Finding the strain along [11-20] under uniaxial stress that gives SiGe11 (P3m1) the wanted density

The task here is to find the strain along [11-20] under uniaxial stress at which SiGe11 (P3m1) has a density of 4.835 g/cm³, allowing 0.005 g/cm³ either way. The calculations use PET-OMat-S in UPET. I can only run the calculation at the following settings: -1.5, -0.75, 0, +0.75 and +1.5 %.

The first run, at 0 %, gives 4.854 g/cm³. My result is too high at this point. Since stretching a crystal usually lowers its density, the next setting should be +0.75 %. It gives 4.832 g/cm³. The result is close enough to the target, so I end the search after two runs.